This memo records a search for the thickness of a hydrogen-capped film with (110) faces at which SiGe (zinc blende) has a band gap of 1.406 eV, within 0.050 eV, using PBE in CP2K 2026.2. The set of permitted settings is 4, 6, 7.9 and 9.9 Å. Runs outside this set are not possible.

At 6 Å, the first result is 1.670 eV.

The value is too high, and the direction of change is not yet known. A second run at 7.9 Å gives 1.393 eV.

This is within tolerance of the target, and the search ends.